## Band gap of MgZn3S4 (Pmm2) as a function of biaxial strain in the (001) plane, and where it meets the target

We want to know at which biaxial strain in the (001) plane the band gap of MgZn3S4 (Pmm2) comes to 2.603 eV, give or take 0.020 eV. The calculations were done with r2SCAN in Quantum ESPRESSO. The crystal structures were relaxed beforehand with a different method, PBE. Keep in mind that we can run it at 0, +1, +2 and +3 %, and at no other setting.

The first setting tried was 0 %, and it gave 2.786 eV. Next comes +2 %, with a result of 2.634 eV. The reason for this choice is that the first run, at an end of the available settings, gave a value that was too high, which leaves only one side open. Since the last step helped but didn't go far enough, I continued to +3 %. The result was 2.554 eV. So no available setting works here. The results for the neighbouring settings +2 % and +3 % bracket 2.603 eV, but both miss the tolerance. +2 % is the closer one, giving 2.634 eV. If we join the two results with a straight line, it reaches 2.603 eV at about +2.4 %.